## The electron affinity of sheets that contain sulfur and the search for a specified value

The task is to identify which of 11 sheets that contain sulfur has an electron affinity of 4.714 eV, within 0.040 eV. The electron affinity is calculated with LDA in SIESTA, one candidate at a time. The geometries were taken from an earlier relaxation with r2SCAN+D3(BJ).

Earlier calculations provide the band gap for every candidate, as given in the following table.

| candidate | form | band gap (eV) |
|---|---|---|
| WSeS | 2 layers | 1.361 |
| Pt2Se3S | single layer | 1.387 |
| Zr2HfSnS8 | 2 layers | 0.731 |
| In2SeS | 2 layers | 1.114 |
| Sn3Se2S4 | single layer | 0.922 |
| Zr2PtSnS8 | 2 layers | 0.971 |
| PtSn2S6 | 2 layers | 1.366 |
| InSb2S4Cl | 2 layers | 1.443 |
| ZrHfS4 | 2 layers | 1.010 |
| HfSeS | 3 layers | 0.524 |
| TiZnAs2S8 | single layer | 0.333 |

Since earlier results for sheets that contain sulfur show a smaller electron affinity mostly where the band gap is larger, the candidates are chosen with this in view.

The first candidate is ZrHfS4, with a calculated electron affinity of 5.559 eV. This is too high, so a crystal with a larger band gap is taken next. The choice is InSb2S4Cl, with a band gap of 1.443 eV, and it gives 4.673 eV. A linear estimate from the two latest results gives a band gap of approximately 1.423 eV. Of the candidates not yet calculated, Pt2Se3S lies nearest at 1.387 eV, and it yields 4.726 eV. The search among the crystals is therefore complete, with this crystal meeting the target of 4.714 eV.